### InSb (zinc blende): pressure required for a given density

At which pressure does the density of InSb (zinc blende) come to 6.3 g/cm³, within 0.1 g/cm³? This is determined by calculations with PBE in CP2K. Only 0, 2, 4 and 8 GPa are available as settings for the runs.

At 2 GPa, the first calculation yields 5.6 g/cm³. Status: the value is too low. It is known that pressure raises the density. Setting 4 GPa lies on the side this indicates, and its result is 5.8 g/cm³. A straight line through the two latest points meets the target near 9.0 GPa, so 8 GPa is chosen. Result: 6.2 g/cm³. This agrees with the target within tolerance, which ends the search.

The following table records each of the runs above in the sequence in which they were made.

| pressure (GPa) | density (g/cm³) |
|---|---|
| 2 | 5.6 |
| 4 | 5.8 |
| 8 | 6.2 |